Screening crystals of space group P2/m for a chosen value of the formation energy

Which of 11 crystals of space group P2/m has a formation energy of -2.26 eV/atom, within 0.09 eV/atom, is settled here by calculating the candidates one after another with r2SCAN in VASP. The table below lists the mean nearest-neighbour distance of each candidate, taken from earlier calculations.

| candidate | mean nearest-neighbour distance (Å) |
|---|---|
| Pb6SeS5 | 2.991 |
| ScAl2In3N6 | 2.175 |
| Ti2NbSi2Ge | 2.576 |
| Ge6SeS5 | 2.701 |
| TiTaC2 | 2.177 |
| ScCdS2Cl | 2.563 |
| Sn6SeS5 | 2.909 |
| Ga3SbP2 | 2.596 |
| CuAu3Sn2Sb2 | 2.754 |
| Mg4GeSnO8 | 1.977 |
| TaSbO5 | 1.927 |

Within crystals of space group P2/m, earlier results show that the formation energy is mostly higher where the mean nearest-neighbour distance is larger. This tendency guides the selection.

With TiTaC2 as the first candidate, the result is -0.95 eV/atom. With the value too high, TaSbO5 follows, having a smaller mean nearest-neighbour distance of 1.927 Å. It gives -2.25 eV/atom. This crystal is therefore the one that was sought.